Screening of crystals that contain cadmium for a target density

Calculations with PET-OMat-S in UPET are made, candidate by candidate, to find which of 13 crystals that contain cadmium reaches a density of 5.12 g/cm³ within 0.10 g/cm³. Values of mean atomic mass, already known, are tabulated for the candidates below.

```json
[
  {"candidate": "Zn4CdCoAu2 (R-3m)", "mean atomic mass (u)": 103},
  {"candidate": "CdAg2SnTe2Se2 (Aem2)", "mean atomic mass (u)": 108},
  {"candidate": "CaCdO2 (P-3m1)", "mean atomic mass (u)": 46},
  {"candidate": "LiCd (Fd-3m)", "mean atomic mass (u)": 60},
  {"candidate": "Zn2Cd3S5 (R3m)", "mean atomic mass (u)": 63},
  {"candidate": "Mg2Zn3CdO6 (R3)", "mean atomic mass (u)": 38},
  {"candidate": "CdAg2SiTe4 (I-4)", "mean atomic mass (u)": 108},
  {"candidate": "Mg3CdGe2 (Pn-3m)", "mean atomic mass (u)": 55},
  {"candidate": "LiInCdNi (F-43m)", "mean atomic mass (u)": 73},
  {"candidate": "Ga4CdAu (Pmn2_1)", "mean atomic mass (u)": 98},
  {"candidate": "Cd4Te2SeS (Cm)", "mean atomic mass (u)": 102},
  {"candidate": "Cd3SeS2 (I-4m2)", "mean atomic mass (u)": 80},
  {"candidate": "CdGeB2C (Pmn2_1)", "mean atomic mass (u)": 44}
]
```

A trend is known from earlier results for crystals that contain cadmium: a higher mean atomic mass mostly goes with a higher density. It is applied here to guide the choice. For CaCdO2, the first candidate, a density of 4.68 g/cm³ is obtained. As the last value lies below the target, Mg3CdGe2, with a higher mean atomic mass of 55 u, follows. It yields 4.06 g/cm³. Contrary to the rule of thumb, the value for Mg3CdGe2 lies further from the target. The mean atomic mass is therefore not the only factor, and the search goes on. With the result too low, LiInCdNi is calculated next, as its mean atomic mass of 73 u is higher. The value obtained is 7.49 g/cm³. From a straight line through the two most recent points, a mean atomic mass of about 61 u is expected to meet the target. Among those left, LiCd (60 u) is nearest, and its result is 5.16 g/cm³. This is the crystal that was looked for. The search is concluded after four runs.